Finding the share of Ga replaced by Al that gives GaS (R-3m) a desired lattice parameter a

The question addressed here is at which share of Ga replaced by Al the lattice parameter a of GaS (R-3m) reaches 3.585 Å, within 0.001 Å, and it is answered by MACE-MPA-0+D3(BJ) calculations in MACE 0.3.16. Calculations are available only at 0, 7.14, 12.5 and 25 %, so the answer can be given only in terms of these settings.

Starting at 25 %, the first run returns 3.575 Å.

With the first run at one end of the range producing a value that was too low, only settings lying on one side were left to examine. Of these, 12.5 % came next, and the result was 3.580 Å.

The change went the right way without going far enough, so a run further along, at 7.14 %, follows. It gives 3.581 Å.

Continuing in the same direction, since the last step did not go far enough, the next run at 0 % gives 3.585 Å.

No further calculation is required, as this result already lies within the tolerance.